Finding a crystal with a given maximum zone-centre phonon frequency without LO shift among crystals with the Heusler structure

The question here is which of 12 crystals with the Heusler structure has a maximum zone-centre phonon frequency without LO shift of 526.09 cm⁻¹, to within 9.00 cm⁻¹. We calculate the maximum zone-centre phonon frequency without LO shift for one candidate at a time with PBEsol in GPAW. The volume per atom of each candidate is already known from earlier calculations and is listed below.

| candidate | volume per atom (Å³) |
|---|---|
| Li2CdSn | 18.1 |
| Li2CdSi | 15.4 |
| LiCrRu2 | 12.0 |
| Li2InAg | 16.4 |
| Li2CdGe | 16.1 |
| LiGaPd2 | 13.4 |
| MnRu2Si | 12.6 |
| AgPd2Ru | 15.1 |
| Li2CdPb | 19.1 |
| NaSrHg2 | 27.7 |
| Ta2CdMo | 17.3 |
| AlOs2Mo | 14.1 |

The choice is guided by earlier results for crystals with the Heusler structure, in which candidates with a larger volume per atom mostly have a lower maximum zone-centre phonon frequency without LO shift.

Starting with Li2CdSn, the result is 314.16 cm⁻¹. Since the value is too low, a crystal with a smaller volume per atom comes next. That is LiCrRu2, at 12.0 Å³, and it yields 525.09 cm⁻¹. The result meets the target of 526.09 cm⁻¹, so this is the crystal we wanted.